Target: a density of 2.31 g/cm³ for Si (diamond), within 0.01 g/cm³. The setting varied is biaxial strain in the (001) plane, and each run is carried out with PBE in Quantum ESPRESSO. Calculations can be carried out only at -1, 0, +1 and +2 %, so any answer is restricted to these settings.

We start at 0 %, which gives 2.28 g/cm³.

At this point the result is too low. It is known that stretching a crystal usually lowers its density, so the search moves to -1 %, obtaining 2.31 g/cm³. This lies within the tolerance, so the search ends.